**A target change in volume per atom among point defects in crystals that contain antimony**

The target is a change in volume per atom of -0.79 % with a tolerance of 0.10 %, among 10 point defects in crystals that contain antimony. Calculations use PBEsol in VASP 6.6.1, one candidate at a time.

The distance to the site's neighbours of every candidate is known from earlier calculations and listed below.

```
candidate    crystal structure                                                              defect  mean distance to neighbours (Å)
Al4SbAs3                 P-42m                   12.5% Si, +1.5% biaxial strain in the (001) plane                           2.5076
Al5GaSb2As4                 Cm                                          Si-doped, cell of 24 atoms                           2.4545
GaSbP6                     R3m  Pb-doped, +2% biaxial strain in the (0001) plane, cell of 32 atoms                           2.9297
InAu2Sb                   Pmmn                                                              25% Pb                           2.9700
Al4SbAs2P                  R3m                                          Si-doped, cell of 32 atoms                           2.4214
Ga3SbS4                 I4/mmm                                          Mn-doped, cell of 32 atoms                           2.5011
GaInSb2                    R3m                    25% Zn, −1.5% biaxial strain in the (0001) plane                           2.6070
Hf4CoIr3Sb4              P-43m                                          Sn-doped, cell of 24 atoms                           2.9387
Zn2Sn2Sb3As                 C2                                          Pb-doped, cell of 32 atoms                           2.8548
Zr5Sb4                P6_3/mcm                                                              10% Hf                           2.9723
```

Among point defects in crystals that contain antimony, a larger distance to the site's neighbours has mostly gone with a larger change in volume per atom in earlier results, and the search uses this. For Mn-doped Ga3SbS4, the first candidate, the calculated change in volume per atom is -3.17 %. The last result is below the target, so Pb-doped Zn2Sn2Sb3As follows, whose distance to the site's neighbours of 2.8548 Å is larger. It yields 0.54 %. Since the value exceeds the target, we pick GaInSb2 with 25% Zn, with a smaller distance to the site's neighbours of 2.6070 Å. Its result is -1.77 %. The search ends without a match. Based on the results so far and the rule guiding the search, the wanted crystal should have a distance to the site's neighbours between 2.6070 Å and 2.8548 Å, but none of the untried candidates falls in that range. The closest result was that of GaInSb2 with 25% Zn, at -1.77 %.